Using VASP with optB88-vdW, I went through 12 crystals of four elements one at a time to find one with a minimum direct gap of 1.259 eV, within 0.070 eV. We already have the mean nearest-neighbour distance for all candidates from earlier calculations:

```
candidate,mean nearest-neighbour distance (Å)
Ba2ScBiO6 (R-3),2.2506
Li2BeSnS4 (I-4),2.2401
HfPbSO2 (P4/mmm),2.3341
ZnBiAsSe (R3m),2.5755
LiNb2AgO6 (R3),1.9848
AlIn2AsP2 (I-4m2),2.5088
InBAsN (Amm2),1.7380
YScInN3 (P3m1),2.3264
AlGa2AsP2 (I-4m2),2.4039
Ga4SeC2S (I-4),2.1225
Ba2LaSbO6 (Fm-3m),2.2572
AlInCu2Te4 (I-4),2.6395
```

The choice leans on earlier results for crystals of four elements, where a larger mean nearest-neighbour distance has mostly meant a smaller minimum direct gap.

Starting with LiNb2AgO6, the calculated minimum direct gap is 2.099 eV. That's too high, so next is a crystal with a larger mean nearest-neighbour distance: Ba2ScBiO6, at 2.2506 Å. It gives 1.647 eV. A straight line through the last two results puts the target at a mean nearest-neighbour distance of about 2.4788 Å. Among the remaining candidates, AlIn2AsP2 comes nearest, at 2.5088 Å. It gives 0.638 eV. A linear estimate from the two most recent results suggests a mean nearest-neighbour distance of approximately 2.3499 Å. The nearest remaining candidate is HfPbSO2, with 2.3341 Å, which yields 1.589 eV. The last two results, joined by a straight line, point to a mean nearest-neighbour distance of about 2.3947 Å. Among the candidates left, AlGa2AsP2 is nearest, with 2.4039 Å, and gives 1.231 eV. Done. AlGa2AsP2 comes out at 1.231 eV, within range of 1.259 eV. That took five runs.